To identify a crystal with a band gap of 0.84 eV (tolerance 0.10 eV) among 12 crystals of space group C2 that contain nitrogen, HSE06@PBE calculations were run in GPAW 26.7.0 for one candidate at a time. Prior to these calculations, the structures were relaxed with r2SCAN. The mean atomic mass was already known for every candidate and is listed below.

| candidate | mean atomic mass (u) |
|---|---|
| Zr3Ge3N8 | 43.1 |
| Ta3NbN4 | 86.5 |
| Si3Sn3N8 | 39.5 |
| TaNb3N4 | 64.5 |
| Ge3Sn3N8 | 49.0 |
| Zr3Si3N8 | 33.6 |
| HfSi3Ge2N8 | 37.1 |
| Mg2SiSnN4 | 31.4 |
| Si3Ge3N8 | 29.6 |
| Hf3Ge3N8 | 61.8 |
| MgZn5Al4N8 | 31.7 |
| Mg3Zn3Al4N8 | 27.2 |

Earlier results for crystals of space group C2 that contain nitrogen showed that those with a higher mean atomic mass mostly had a smaller band gap. This guided the choice of candidates.

The first candidate was Zr3Si3N8, for which the band gap came out as 2.84 eV.

The result was too high, so a crystal with a higher mean atomic mass was chosen next: TaNb3N4, with a mean atomic mass of 64.5 u. It gave 0.84 eV.

With this result, the crystal that was looked for had been found.